Matching a target minimum direct gap of MgHgO2 (R-3m) through adjustment of the strain along [0001] under uniaxial stress

Calculations with TASK in GPAW are used to find the strain along [0001] under uniaxial stress at which the minimum direct gap of MgHgO2 (R-3m) matches 3.44 eV, with a tolerance of 0.01 eV. The crystal structures used in these calculations had previously been relaxed with r2SCAN. Runs were possible at -1.2, 0, +1.2 and +2.4 % only, and the discussion below is confined to these settings.

A first run is made at +1.2 %, yielding 3.20 eV. The result is too low. Since one run alone does not indicate the direction in which to proceed, a further calculation follows at +2.4 %, which yields 3.00 eV. The straight line defined by the last two results crosses the target at roughly -0.2 %. The run at 0 %, the nearest setting, gives 3.41 eV. The previous step brought the value closer to the target without reaching it. Continuing in the same direction, a run at -1.2 % yields 3.44 eV. This lies within the tolerance, and the search therefore ends after four runs.